### Adjustment of pressure to a target density in ZrWO5 (Pmm2)

We determine the pressure for which the density of ZrWO5 (Pmm2) comes to 7.091 g/cm³, within 0.050 g/cm³, by a sequence of calculations with PBE in the unnamed code. At settings other than 0, 5, 10 and 20 GPa, no runs could be done.

The search begins at 5 GPa, where the result is 6.451 g/cm³.

It is known that pressure raises the density. With the current value too low, the search therefore moves to 20 GPa, where the result is 7.059 g/cm³.

The deviation from the target is now within the tolerance, and the search is concluded.